Finding the strain along [010] under uniaxial stress that gives ZnCdSeS (Pm) a wanted minimum direct gap

Here we search for the strain along [010] under uniaxial stress that gives ZnCdSeS (Pm) a minimum direct gap of 1.82 eV, within 0.01 eV, using GLLB-SC in GPAW. The structures themselves were relaxed with r2SCAN, not with the method used for the values. Only the settings -2, -1, 0, +1 and +2 % are available for runs.

The search begins at 0 %, which gives 1.90 eV.

That is too high, and one run does not show which way to go, so we try +1 %. It gives 1.94 eV.

A linear estimate from the last two runs points to about −2.0 %, so we run at −2 %, the closest setting, and get 1.78 eV.

A straight line through the last two runs reaches the target at about −1.2 %. The nearest available setting is −1 %, which gives 1.84 eV.

No setting hits the target. The neighbours −2 % and −1 % give results on either side of 1.82 eV, but neither is within the tolerance. The closer one is −1 %, with 1.84 eV. A straight line between the two reaches 1.82 eV at about −1.3 %.

The table below lists all runs described above, in the order in which they were made.

```
strain (%)  minimum direct gap (eV)
0                              1.90
1                              1.94
−2                             1.78
−1                             1.84
```